This search goes through 10 crystals of space group P-6m2 for a band gap of 0.928 eV, within 0.100 eV. r2SCAN calculations in VASP treat one candidate at a time. Known values of the mean nearest-neighbour distance, from earlier calculations:

| candidate | mean nearest-neighbour distance (Å) |
|---|---|
| TaMoCN | 2.1947 |
| Ba2AgAuBi2 | 3.1373 |
| SiC | 1.7684 |
| FeNi2 | 2.4846 |
| NaZnCO3F | 1.6263 |
| Ti2MoSiC2 | 2.2067 |
| HfGeO4 | 1.7791 |
| CsZnSb | 3.0975 |
| RbCdHCO3 | 1.7008 |
| Au2PdSn | 2.7552 |

Earlier results for crystals of space group P-6m2 show that those with a larger mean nearest-neighbour distance mostly have a smaller band gap. This guides the choice of candidate.

The first candidate is Au2PdSn, with a band gap of 0.000 eV.

The last result is too low. A smaller mean nearest-neighbour distance points to FeNi2 (2.4846 Å), which gives 0.000 eV.

Since the value is too low, TaMoCN is tried next for its smaller mean nearest-neighbour distance of 2.1947 Å. It gives 0.000 eV.

The result falls short of the target, so a crystal with a smaller mean nearest-neighbour distance follows. SiC, with 1.7684 Å, gives 0.924 eV.

That matches 0.928 eV within the tolerance. The search stops after four runs.